Among 13 crystals that contain lanthanum, a crystal with a minimum direct gap of 2.27 eV, within 0.10 eV, is sought. Candidates are calculated one after another with r2SCAN, using the unnamed plane-wave code.

The table below lists the mean nearest-neighbour distance of each candidate, as obtained in earlier calculations.

```json
[
  {"candidate": "La2SiGeO7", "structure": "Cm", "mean nearest-neighbour distance (Å)": 1.81},
  {"candidate": "NaLaSn2O6", "structure": "P4/mmm", "mean nearest-neighbour distance (Å)": 2.17},
  {"candidate": "La2ScAl3O9", "structure": "P-3m1", "mean nearest-neighbour distance (Å)": 2.01},
  {"candidate": "La2O3", "structure": "P-4m2", "mean nearest-neighbour distance (Å)": 2.42},
  {"candidate": "Sr2LaNbO6", "structure": "Fm-3m", "mean nearest-neighbour distance (Å)": 2.23},
  {"candidate": "LaAlO3", "structure": "P3m1", "mean nearest-neighbour distance (Å)": 2.03},
  {"candidate": "LaRhO3", "structure": "Pnma", "mean nearest-neighbour distance (Å)": 2.12},
  {"candidate": "La2BeSb2Te", "structure": "P-6m2", "mean nearest-neighbour distance (Å)": 2.76},
  {"candidate": "LaScTa2O8", "structure": "Cm", "mean nearest-neighbour distance (Å)": 1.98},
  {"candidate": "LaTiNO2", "structure": "Pmma", "mean nearest-neighbour distance (Å)": 2.08},
  {"candidate": "NaLaZr2O6", "structure": "P4/mmm", "mean nearest-neighbour distance (Å)": 2.22},
  {"candidate": "La3Au3As4", "structure": "I-43d", "mean nearest-neighbour distance (Å)": 2.82},
  {"candidate": "Na2La2Ti3O10", "structure": "I4/mmm", "mean nearest-neighbour distance (Å)": 2.00}
]
```

Among crystals that contain lanthanum, earlier results indicate that a larger mean nearest-neighbour distance mostly goes with a smaller minimum direct gap. The search uses this as a guide.

Beginning with La3Au3As4, the calculation yields a minimum direct gap of 0.79 eV. This is below the target, so a crystal with a smaller mean nearest-neighbour distance is taken next. The choice is La2O3, whose mean nearest-neighbour distance is 2.42 Å, and it gives 2.53 eV. To bring the result down, a candidate with a larger mean nearest-neighbour distance is needed. The next calculation is for La2BeSb2Te, with a mean nearest-neighbour distance of 2.76 Å, and gives 1.22 eV. The search is concluded without a match. On the basis of the results so far and the rule guiding the search, the desired crystal should have a mean nearest-neighbour distance between 2.42 Å and 2.76 Å, yet none of the untried candidates falls within that interval. The closest result was that of La2O3, at 2.53 eV.